## Search over strain along [010] under uniaxial stress for a target uniaxial stress of Ti3VO8 (Immm)

A search was made for the strain along [010] under uniaxial stress that brought the uniaxial stress of Ti3VO8 (Immm) to -1.615 GPa, within 0.200 GPa, using calculations with CHGNet 0.3.0 in the chgnet package. Runs were possible only at the following settings: -1, -0.5, +0.5 and +1 %.

Starting at +0.5 %, the calculation gave a value of 1.421 GPa.

The current value was too high, and because more stretching needs more tensile stress, the search turned to the side this implied. At -0.5 % the result was -0.726 GPa.

Drawing a straight line through the two most recent results gave an estimate of about -0.91 %. At -1 %, the nearest setting available, the value was -1.551 GPa.

As this was within the tolerance, the search stopped at that point.